The question for Co2NiCu (R3m) is at which biaxial strain in the (10-10) plane its Fermi velocity reaches 3.22 ×10⁵ m/s, within 0.01 ×10⁵ m/s. We answer it with PBEsol calculations in Quantum ESPRESSO. We cannot choose the setting freely, because runs are possible only at 0, +0.8, +1.6 and +2.4 %.

Our first run is at 0 %. It gives 3.34 ×10⁵ m/s. Since the first run, made at the end of the range, gave a value that was too high, every setting that could lower it lies on the same side. We take +0.8 % next and find 3.32 ×10⁵ m/s.

That step was not large enough, although the direction was correct. At +1.6 %, further along, the result is 3.27 ×10⁵ m/s. From a straight line through the two latest points, the target should lie near +2.40 %. The closest setting available, +2.4 %, yields 3.22 ×10⁵ m/s. This is within the tolerance of the target, so the search ends here.

The table below lists every run described above, in the order in which it was made.

```
strain (%),mean Fermi velocity (×10⁵ m/s)
0,3.34
0.8,3.32
1.6,3.27
2.4,3.22
```